The aim is the biaxial strain in the (001) plane that brings the maximum zone-centre phonon frequency without LO shift of Fe2NiPt5 (I4/mmm) to 243.68 cm⁻¹, within 0.90 cm⁻¹. Calculations with PBEsol in the unnamed code answer this. Computations were restricted to -3.6, -2.4, -1.2 and 0 %.

At 0 %, the first run yields 232.97 cm⁻¹. The first run, at the limit of the available settings, gave too low a value. Only the settings on one side are left, and -2.4 % is tried next: 244.27 cm⁻¹. The target of 243.68 cm⁻¹ is thus met within tolerance, after two runs. Between the runs, interpolation gives about -2.27 % for exactly 243.68 cm⁻¹.